# Looking through films with (001) faces for the right ionisation energy

We have 12 films with (001) faces and want one whose ionisation energy is 7.43 eV, give or take 0.10 eV. The ionisation energy is calculated with the unnamed plane-wave code at the HSE06 level, one crystal at a time. The crystal structures used here had already been relaxed with PBE, which is a different method. From earlier calculations we already know the band gap of each candidate:

```
candidate        crystal structure                     film  band gap (eV)
SrCaSi(001)                   Pnma                    9.1 Å            0.6
Rb3B3H8Cl4(001)                  –  10 Å, Cl at the surface            2.4
RbBiO2(001)                   C2/c                   12.6 Å            3.1
Mg3Zn2O5(001)                 Immm                   15.1 Å            2.7
Zr3HfO8(001)                  Immm                   10.4 Å            4.2
CO2(001)                  P4_12_12                    7.1 Å            7.6
Rb3B3H8F4(001)                   –   10 Å, F at the surface            6.7
In2WO6(001)               P4_2/mnm                   19.3 Å            2.7
Si(001)                       Ia-3         10.0 Å, H-capped            0.9
RbF(001)                 rock salt                   11.5 Å            6.5
Mg2ZnO3(001)                  Immm                   18.2 Å            2.9
RbBH4(001)                       –   10 Å, H at the surface            6.7
```

In earlier results for films with (001) faces, the band gap and the ionisation energy mostly rise together, with a larger band gap going with a higher ionisation energy. This tells us which candidate to pick.

First, Mg2ZnO3(001): the calculation gives 5.28 eV. That is too low, so we pick a crystal with a larger band gap: RbF(001), whose band gap is 6.5 eV. It gives 7.06 eV. Using a linear estimate from the last two results, the target should lie at a band gap of about 7.2 eV. The nearest candidate left is CO2(001), at 7.6 eV, which gives 10.59 eV. That is too high, so we pick a crystal with a smaller band gap: Rb3B3H8F4(001), whose band gap is 6.7 eV. It gives 7.43 eV. This is within the tolerance, so this crystal is the one we were looking for.